The task is to find which of 10 films that contain tantalum comes to a surface energy of 1.837 J/m², allowing 0.040 J/m². The candidates are calculated with MACE-MPA-0 in MACE, one at a time.

The table below lists the mean nearest-neighbour distance of each candidate, taken from earlier calculations.

```
candidate	crystal structure	film	mean nearest-neighbour distance (Å)
TaNbAl2Fe4(11-20)	R-3m	8.4 Å	2.5134
TaMo2(100)	Fmmm	9.5 Å	2.6701
Hf2Ta3C5(110)	I4/mmm	4.5 Å	2.1649
TaN(10-10)	P-62m	16.5 Å	2.0611
TaCu(11-20)	R-3m	8.4 Å	2.6414
HfTa2V2C5(010)	Imm2	6.6 Å	2.1187
Ta2Ni(101)	I4/mcm	3.8 Å	2.5301
TaSiC2(10-10)	P6_3mc	5.6 Å	1.8852
TaNiSi2(100)	Pmn2_1	8.2 Å	2.3987
TaNbC2(110)	P4/mmm	8.9 Å	2.1675
```

Earlier results for films that contain tantalum show that those with a larger mean nearest-neighbour distance mostly also have a higher surface energy. This was used to guide the choice of candidates.

The first calculation is for TaSiC2(10-10) and gives 1.490 J/m². Since the result is below the target, a crystal with a larger mean nearest-neighbour distance is chosen next. This is TaN(10-10), whose mean nearest-neighbour distance is 2.0611 Å, and it gives 1.726 J/m². A linear estimate points to a mean nearest-neighbour distance of about 2.1438 Å. Among the remaining crystals, Hf2Ta3C5(110) is closest (2.1649 Å). For it, 1.995 J/m² is found. A straight line through the two latest results points to a mean nearest-neighbour distance near 2.1039 Å. The remaining candidate closest to this is HfTa2V2C5(010) (2.1187 Å). The calculation yields 1.864 J/m². Since this lies within the tolerance, this crystal is the one being searched for.